# Exercise: the minimum direct gap of GeS2 (single layer) as a function of the strain along the line at right angles to a shortest lattice vector under uniaxial stress

Using Quantum ESPRESSO and WC, we search for the strain along the line at right angles to a shortest lattice vector under uniaxial stress at which GeS2 (single layer) reaches a minimum direct gap of 1.553 eV within 0.008 eV. Before these calculations, all structures were relaxed with a different method, PBEsol. Calculations are available only at the following settings: -1.5, 0, +1.5 and +3 %.

A first calculation at +3 % returns 1.467 eV. Since the opening run sat at an end of the available settings and fell short of the target, the search can move in one direction only. The next candidate is +1.5 %, which yields 1.550 eV. Here the result meets the target within the tolerance, and the search is complete after two runs.